**A target maximum zone-centre phonon frequency without LO shift among crystals of space group P4/nmm that contain fluorine**

Among 12 crystals of space group P4/nmm that contain fluorine, we look for one with a maximum zone-centre phonon frequency without LO shift of 404.11 cm⁻¹ ± 5.00 cm⁻¹. Candidates are calculated one by one with PBEsol in Quantum ESPRESSO. Earlier calculations give the volume per atom of each candidate:

```
candidate  volume per atom (Å³)
PbBrF                    21.576
BaCuSeF                  19.745
BaIF                     28.006
BaAuTeF                  23.544
SrCaF4                   14.535
SrAgSF                   18.099
BaLiTeF                  23.983
BaCuTeF                  22.211
BaAuSF                   20.151
BaAgTeF                  24.040
SrZnPF                   17.612
SrIF                     26.202
```

Guide: among crystals of space group P4/nmm that contain fluorine, earlier results link a larger volume per atom with a lower maximum zone-centre phonon frequency without LO shift in most cases. Starting with SrIF, the calculation gives 288.67 cm⁻¹. The result is below the target. A smaller volume per atom is needed, so SrAgSF (18.099 Å³) comes next and gives 310.26 cm⁻¹. Too low, so next a crystal with a smaller volume per atom: SrCaF4, at 14.535 Å³. It gives 406.34 cm⁻¹. The search is over: this is the crystal sought. Total: three runs.